Picking a crystal by mean nearest-neighbour distance among crystals of three elements

Among 15 crystals of three elements, I looked for one with a mean nearest-neighbour distance of 2.774 Å, give or take 0.040 Å. Each candidate was calculated separately with PBEsol in GPAW 26.7.0.

Known mean atomic mass for all candidates:

| candidate | mean atomic mass (u) |
|---|---|
| Si3CO8 (C2) | 18.7 |
| BaZn2Sn2 (P4/nmm) | 101.1 |
| LaFe2P2 (I4/mmm) | 62.5 |
| TiCrSe2 (P-3m1) | 64.5 |
| Ti3SiGe4 (P-43m) | 57.8 |
| RbSnAs (P6_3mc) | 93.0 |
| Rh4SiAs (R-3m) | 85.8 |
| Cd3SbAs (Pm-3m) | 106.8 |
| Ti2AgPt (P4/mmm) | 99.7 |
| Zn4GeBr4 (P-43m) | 72.6 |
| NbRhGe (half-Heusler) | 89.5 |
| ZrTaN2 (P-6m2) | 75.0 |
| Al3GaF12 (Im-3m) | 23.7 |
| BaTaO3 (cubic perovskite) | 73.3 |
| LaLuO3 (P3m1) | 72.4 |

The earlier results for crystals of three elements point to a trend: a higher mean atomic mass mostly goes along with a larger mean nearest-neighbour distance. That's what guides the choice here.

I started with ZrTaN2, which gives 2.212 Å. Too low. Moving to a higher mean atomic mass, the next candidate is Cd3SbAs (106.8 u), which gives 2.771 Å. It's within the tolerance, so this is the one. Total: two runs.